Which of 11 single layers has an effective hole mass of 0.733 mₑ, to within 0.070 mₑ? The effective hole mass is calculated with PBEsol in Quantum ESPRESSO 7.5, one candidate at a time. Each candidate has a known minimum direct gap from earlier calculations. They are as follows.

```
candidate	minimum direct gap (eV)
Sn4TeSeS2	0.813
ZnI2	2.303
ZrSn2Se3S3	0.884
GaSBr	1.524
Pb4TeSeS2	1.133
KBiCl4	2.844
WO2	1.955
MgH2O2	3.273
Ge4TeSeS2	0.920
HgBiSe2S	0.840
GeSn2Se3S3	1.057
```

Earlier results suggest a rule for single layers. Those with a larger minimum direct gap mostly show a larger effective hole mass, and the next candidate is picked accordingly. For Ge4TeSeS2, the first candidate, the effective hole mass is 0.184 mₑ. The result falls short. Choosing a larger minimum direct gap leads to GeSn2Se3S3 (1.057 eV), which gives 0.331 mₑ. Since the value is too low, GaSBr is chosen for its larger minimum direct gap of 1.524 eV. Its result is 0.432 mₑ. Joining the last two points with a straight line gives a minimum direct gap near 2.916 eV. KBiCl4, with 2.844 eV, is nearest among the rest and gives 4.592 mₑ. That is too high, so next comes a crystal with a smaller minimum direct gap: WO2, at 1.955 eV. It gives 0.760 mₑ. That result meets the target of 0.733 mₑ, and the search stops after five runs.